# Finding a crystal with a given formation energy among crystals of space group F-43m

Using PBE+U in VASP 6.6.1, we look for a crystal with a formation energy of -2.18 eV/atom, within 0.07 eV/atom, among 11 crystals of space group F-43m. The candidates are calculated one by one. We start from the volume per atom of each candidate, which earlier calculations provide. The values are collected below.

| candidate | volume per atom (Å³) |
|---|---|
| Eu3Ho5Cd2Rh2 | 28.2 |
| Mn4FeCoO8 | 11.3 |
| MgMnFe4O8 | 11.3 |
| Eu4AlTl | 36.4 |
| Eu4MgRh | 33.9 |
| Eu4InCo | 32.2 |
| TiNi4SiO8 | 10.1 |
| La5Gd3Ir2Pb2 | 30.4 |
| Gd4InIr | 27.8 |
| Eu4CdIr | 32.7 |
| Gd4InCo | 26.8 |

Among crystals of space group F-43m, earlier results show the formation energy mostly rising with the volume per atom: a larger volume per atom usually means a higher formation energy. This guides the search. The first candidate is Gd4InIr, and its formation energy comes out as -0.51 eV/atom. Too high. Next is TiNi4SiO8, whose volume per atom is smaller, at 10.1 Å³. Its result is -2.16 eV/atom. That meets the target of -2.18 eV/atom within the tolerance, so this is the crystal we wanted.